Target: a band gap of 1.99 eV for TiO2 (I4_1/amd), with a tolerance of 0.01 eV. We vary the biaxial strain in the (001) plane and calculate each case with PBEsol in GPAW. Only -1, 0, +1 and +2 % are possible settings for a run here.

The first calculation is at 0 %, and it gives 2.09 eV.

Too high, and with a single point the direction is unclear. A second run at +1 % gives 2.00 eV.

This is close enough to 1.99 eV, within the tolerance. The search ends after two runs.